**Screening crystals that contain sulfur for a target longitudinal speed of sound**

Among 12 crystals that contain sulfur, a crystal with a longitudinal speed of sound of 5.20 km/s, within 0.08 km/s, was sought. Candidates were calculated one after another using r2SCAN+rVV10 in VASP. Values of mean atomic mass, available in advance for all candidates, are listed here.

| candidate | structure | mean atomic mass (u) |
|---|---|---|
| MgCdSeS | Pmm2 | 62 |
| Cd2SeS | P-4m2 | 84 |
| SnS2 | I-42d | 61 |
| SnS2 | Fd-3m | 61 |
| MgCdHgS3 | P3m1 | 72 |
| SnS | Pnma | 75 |
| PbS | NiAs type | 120 |
| LaHS | P4/nmm | 57 |
| Cd4Se3S | P3m1 | 90 |
| HgS | zinc blende | 116 |
| SnS | NiAs type | 75 |
| Mg2SeS | P-4m2 | 40 |

For crystals that contain sulfur, earlier results indicated that longitudinal speed of sound mostly fell as mean atomic mass rose, with a higher mean atomic mass giving a lower longitudinal speed of sound. Candidates were chosen accordingly.

The first candidate was HgS, with a longitudinal speed of sound of 3.25 km/s. The result was below the target, so the next candidate had a lower mean atomic mass. This was LaHS (57 u), which gave 5.22 km/s. The tolerance was met with this crystal, and the search ended.